What biaxial strain in the (0001) plane gives LaSb5O12 (R-3m) the wanted minimum direct gap

Target for LaSb5O12 (R-3m): a minimum direct gap of 3.08 eV, within 0.02 eV. I vary the biaxial strain in the (0001) plane and calculate each setting with PBEsol in VASP 6.6.1. The settings available to me are -2.4, -1.2, 0, +1.2 and +2.4 %, and no others.

Starting point: -2.4 %, giving 3.42 eV. The first run already sat at an end of the available settings and gave a value that is too high. Only one direction is left to try. I took -1.2 %, which gives 3.38 eV. The value moved toward the target without reaching it, so I continue to +1.2 % and get 3.21 eV. Taking the last two points as a straight line puts the target at roughly +3.0 %, so I go to +2.4 %, the nearest setting. It gives 3.09 eV. That is within the tolerance, so I stop here after four runs.